I wanted to find which of 9 crystals that contain aluminium has a Debye temperature of 1175.2 K, within 20.0 K, calculating the Debye temperature for one candidate at a time with PET-OMat-S+D3(BJ) in UPET. Known mean atomic mass of the candidates:

| candidate | structure | mean atomic mass (u) |
|---|---|---|
| YAlIn2N4 | Ama2 | 50.2 |
| Al3In3As5P | P3m1 | 69.2 |
| Nb3Al3N8 | Pm | 33.7 |
| Al5As4P | Cm | 46.6 |
| ScAlGaN3 | Imm2 | 30.6 |
| Al2SbAs | P3m1 | 62.7 |
| AlGaCu2Te4 | I-4 | 91.8 |
| YSc2AlN4 | P4/mmm | 32.7 |
| AlN | rock salt | 20.5 |

I guide the choice by a trend seen in earlier results for crystals that contain aluminium: those with a higher mean atomic mass mostly have a lower Debye temperature. I started with Nb3Al3N8 and obtained 451.8 K. The result is below the target. Next came AlN, with a lower mean atomic mass of 20.5 u, which gave 1161.4 K. With this result inside the tolerance, I have found the crystal, after two runs.